**Selection of a crystal with a given Fermi velocity from elemental crystals**

A Fermi velocity of 14.0 ×10⁵ m/s, to within 0.3 ×10⁵ m/s, is sought among 10 elemental crystals. One candidate at a time is calculated with r2SCAN+D4 in VASP.

In the following table, the volume per atom known from earlier calculations is shown for each candidate.

```
candidate,volume per atom (Å³)
Li (bcc),20.96
Sb (Pm-3m),28.98
In (Pm-3m),27.88
Sb (fcc),26.66
Ca (fcc),42.81
K (fcc),75.74
K (bcc),75.08
Rb (hcp),94.27
Si (Pm-3m),15.92
Al (fcc),15.68
```

Among elemental crystals, those with a larger volume per atom have mostly been found to have a lower Fermi velocity. The choice is guided accordingly.

For Rb, the first candidate, a Fermi velocity of 8.0 ×10⁵ m/s is calculated. Too low a value calls for a smaller volume per atom, and Ca, with 42.81 Å³, is calculated next, yielding 4.5 ×10⁵ m/s. Contrary to the rule of thumb, the result for Ca moved away from the target. The volume per atom is therefore not a sufficient guide, and the search is continued. Since the result is too low, a smaller volume per atom is required. The candidate Al (15.68 Å³) gives 15.4 ×10⁵ m/s. By a straight line through the last two points, the target lies near a volume per atom of 19.16 Å³. Li, with 20.96 Å³, comes closest and gives 9.1 ×10⁵ m/s. A straight line through the last two results puts the target at a volume per atom of about 16.85 Å³. Of the candidates left, Si comes nearest, at 15.92 Å³. It gives 13.8 ×10⁵ m/s. This is the crystal that was sought, and the search ends after five runs.